### Search among crystals that contain gallium for a target shear modulus

The question for this part of the work was which of 8 crystals that contain gallium reaches a shear modulus of 5.93 GPa, within 1.00 GPa. We answered it with MACE-MPA-0 calculations in MACE, one candidate after another. Previous calculations provide the mean nearest-neighbour distance for all candidates, which are summarised in the table that follows.

```
candidate     structure  mean nearest-neighbour distance (Å)
GaAuBi2          P4/mmm                                 3.20
AlGaIn2Sb4        P-4m2                                 2.74
TbZn2Ga         Heusler                                 2.88
Sc2AlGa3P3N3         Cm                                 2.07
BaGaBO4            Pnma                                 1.70
RbGaSiO4           P6_3                                 1.88
Al2Ga4As5P         P3m1                                 2.46
Al4GaAs3P2        I-4m2                                 2.43
```

Since earlier work on crystals that contain gallium found that a larger mean nearest-neighbour distance usually accompanies a lower shear modulus, the candidates were chosen with this in mind.

We began with BaGaBO4 and obtained a shear modulus of 40.82 GPa. That was higher than wanted, so the search continued with TbZn2Ga, which has a larger mean nearest-neighbour distance at 2.88 Å. Its result was 4.93 GPa. That matches the target of 5.93 GPa, and the search was complete.